# A target work function among sheets that contain titanium

The task is to identify which of 9 sheets that contain titanium reaches a work function of 4.98 eV within 0.03 eV. Calculations with PBEsol in VASP treat one candidate at a time.

The mean nearest-neighbour distance of the candidates, as obtained in earlier calculations, is summarised in the following table.

| candidate | mean nearest-neighbour distance (Å) |
|---|---|
| TiReS4 | 2.3730 |
| Hf4TiSe10 | 2.6164 |
| TiBr3 | 2.5263 |
| Ti3Se2S4 | 2.4180 |
| ZrHfTi2Se8 | 2.5729 |
| TiSe2 | 2.5337 |
| ZrTiTe3Se | 2.7008 |
| TiMo2S6 | 2.3799 |
| Ti2PTe2 | 2.5720 |

Among sheets that contain titanium, a larger mean nearest-neighbour distance mostly goes with a smaller value of work function, according to earlier results. The search makes use of this.

Starting with ZrHfTi2Se8, the work function is found to be 5.32 eV. This result is too high, so the next candidate has a larger mean nearest-neighbour distance: ZrTiTe3Se, with 2.7008 Å. It gives 5.00 eV. This crystal fulfils the condition, which concludes the search.